Finding the share of S replaced by As that gives LiTiS2 (P-3m1) a chosen distance to the site's neighbours

Using PBEsol in GPAW, we look for the share of S replaced by As at which LiTiS2 (P-3m1) reaches a distance to the site's neighbours of 2.6121 Å, allowing a deviation of 0.0060 Å. We cannot choose the setting freely, because runs are possible only at 0, 5.56, 12.5 and 25 %.

Our first run is at 0 %. It gives 2.4933 Å. Since the first run, made at the end of the range, gave a value that was too low, every setting that could raise it lies on the same side. We take 5.56 % next and find 2.5406 Å. Drawing a straight line through the last two results, we expect the target near 14.0 %. We run the closest available setting, 12.5 %, and obtain 2.5445 Å. The direction is right, but the target has not been reached. The next run, at 25 %, yields 2.6139 Å. This is within the tolerance of the target, so the search ends here. By interpolation between the runs, exactly 2.6121 Å corresponds to about 24.68 %.